For SiO2 (C222_1), the biaxial strain in the (100) plane is changed until the band gap is 7.594 eV, within 0.008 eV. All runs are done with HSE06 in VASP. Relaxation of the structures was done earlier, with r2SCAN. Only the values -4.5, -3, -1.5 and 0 % can be sampled in the calculations.

A first run at 0 % yields 7.505 eV. Run one used the outermost setting, and the value came out too low. The remaining settings are all on one side. The search moved to −3 %. This run gave 7.646 eV.

The last two runs, joined by a straight line, point to about −1.9 %. At −1.5 %, the nearest available setting, the result is 7.589 eV. The result is within the tolerance, so the search stops. In total we made three runs.